Our question concerns Ge2BiSbS5 (R3m): which strain along [1-100] under uniaxial stress yields a density of 4.96 g/cm³ within 0.01 g/cm³? We proceed by running rev-vdW-DF2 calculations in VASP. Since calculations could be done at 0, +1.5, +3 and +4.5 % only, the question must be answered among these values.

A first calculation at +4.5 % yields 4.92 g/cm³. Because stretching a crystal usually lowers its density and the current value is too low, the search moves to +3 %. The result there is 4.95 g/cm³. The result is therefore acceptable and no further runs are needed.